For SnSeS (P3m1), the question is which number of layers brings the band gap to 0.640 eV, within 0.020 eV. Runs with PBE+D3(BJ) in GPAW settle it. For this question the available settings are 1, 2, 3 and 4 layers, and the answer must be drawn from among them.

At 1 layer, the starting point, the result is 0.940 eV.

The first run used a setting at one end of the available range, and its value came out too high. Only the settings on one side of it therefore remain, and the next is 3 layers, which gives 0.635 eV.

This is close enough to the target, and no further run is needed.